### Finding the biaxial strain in the (001) plane that gives Mg2Sn (antifluorite) the wanted volume per atom

The question here is at which biaxial strain in the (001) plane the volume per atom of Mg2Sn (antifluorite) reaches 26.512 Å³, within 0.070 Å³. I answer it with calculations using PBEsol in the unnamed plane-wave code. Runs are possible only at the following settings: -1.5, 0, +1.5 and +3 %.

Starting at 0 %, the calculation gives 25.586 Å³. The value so far is too low. Since stretching a crystal usually gives it more volume, the next run moves to +1.5 %, which gives 26.063 Å³. Linearly, the last two runs point to about +2.9 %. The run at +3 %, as close as the settings allow, gives 26.536 Å³. The target of 26.512 Å³ is now met within the tolerance, so the search ends after three runs.